In this exercise I search 12 crystals that contain nitrogen for an effective electron mass of 0.596 mₑ, within 0.040 mₑ, calculating one candidate at a time with PBE in Quantum ESPRESSO 7.5.

The table below lists the band gap of each candidate, taken from earlier calculations.

```
candidate,structure,band gap (eV)
LiCNO,R3m,4.821
HfSiN2O,Cm,3.205
YAl3Ga2N6,P3m1,2.101
TaNbAl2N4O2,P1,2.860
ScInN2,Imma,0.569
Ge3N4,Fd-3m,1.897
HfSi4GeN8,Pm,2.770
Hf3Si3N8,Pm,2.111
Al2Ga6P7N,Pm,0.754
Si3Ge3N8,P-6,3.023
Y6ScInN8,C2/m,0.557
YGa6InN8,P-42m,1.167
```

For crystals that contain nitrogen, a larger band gap has mostly gone with a larger effective electron mass in earlier results, and this guides my choice.

I begin the search with Y6ScInN8 and obtain 0.274 mₑ. Since the value is too low, I move to Al2Ga6P7N, whose band gap is larger at 0.754 eV. The result is 0.152 mₑ. This does not follow the rule of thumb: the result for Al2Ga6P7N is further from the target. So band gap is not everything, and the search goes on. Since the value is too low, I move to YGa6InN8, whose band gap is larger at 1.167 eV. The result is 0.147 mₑ. The result for YGa6InN8 moved away from the target, against the rule of thumb, so band gap is not all that counts. I continue the search. Since the value is too low, I move to Ge3N4, whose band gap is larger at 1.897 eV. The result is 0.181 mₑ. I need a higher value, so I go to a crystal with a larger band gap. For HfSi4GeN8, with 2.770 eV, I get 0.629 mₑ. This is the crystal I was looking for, so the search ends after five runs.